### Finding the biaxial strain in the (001) plane that gives FeCo2Pd (P2_1/m) the wanted volume per atom

At which biaxial strain in the (001) plane does the volume per atom of FeCo2Pd (P2_1/m) come to 11.733 Å³, within 0.010 Å³? We answer this with PBEsol calculations in VASP. The settings we can compute are limited to -2.25, -1.5, -0.75 and 0 %.

The starting point is 0 %, with a result of 11.795 Å³.
The value so far is too high. Since stretching a crystal usually gives it more volume, the next setting to try is -0.75 %, which gave 11.763 Å³.
Following a straight line through the last two runs, the target falls at about -1.45 %. So the next run is at -1.5 %, the nearest available setting, giving 11.710 Å³.
No available setting meets the target. The neighbouring settings -1.5 % and -0.75 % bracket 11.733 Å³, yet both miss the tolerance. Of the two, -1.5 % comes closest at 11.710 Å³, and linear interpolation puts the target at about -1.17 %.